# Finding the strain along [010] under uniaxial stress at which FeSbO4 (Cmmm) reaches a target density

Calculations with MACE-MPA-0 in MACE are used to find the strain along [010] under uniaxial stress at which the density of FeSbO4 (Cmmm) equals 5.806 g/cm³ to within 0.007 g/cm³. Only the settings -1.2, 0, +1.2 and +2.4 % were available for the runs.

A first run is made at 0 % and gives 5.764 g/cm³.

It is known that stretching a crystal usually lowers its density. With the present value too low, the next run therefore uses -1.2 %, which yields 5.810 g/cm³.

Since this result is close enough to the target of 5.806 g/cm³, the search ends.

Interpolating between the runs gives about -1.10 % as the setting for exactly 5.806 g/cm³.